The question was which of 10 crystals that contain silicon had a density of 3.792 g/cm³, within 0.070 g/cm³. We calculated the density one candidate at a time, with HSE06 in VASP. The mean atomic mass did not need calculating. It was known for all candidates, as follows.

| candidate | structure | mean atomic mass (u) |
|---|---|---|
| Zn2SiO4 | Cmmm | 31.8 |
| Si3Ge3N8 | R3 | 29.6 |
| Be2SiSnSb3As | P1 | 75.6 |
| SiGeN2O | Cc | 28.9 |
| Be2SiSnSb4 | I-4 | 81.5 |
| SiGe | P6_3mc | 50.4 |
| ZnSiSbAs | C2 | 72.5 |
| MgCuAgSiSe4 | I-4 | 67.5 |
| Ca6SiGeO2 | Fm-3m | 37.3 |
| Ag2HgSiTe3S | Cm | 107.4 |

The choice followed earlier results for crystals that contain silicon. In these, the density was mostly higher where the mean atomic mass was higher.

We started with MgCuAgSiSe4. It gave 4.732 g/cm³.

That was too high. So a crystal with a lower mean atomic mass came next: Zn2SiO4, with 31.8 u. It gave 5.475 g/cm³.

Against the rule of thumb, Zn2SiO4 took us further from the target. Clearly mean atomic mass was not the only factor. The search continued. As the result is too high, SiGeN2O is chosen next, its mean atomic mass of 28.9 u being lower. It produces 3.752 g/cm³.

That was within the tolerance, so this crystal was the one sought. No more crystals were tried.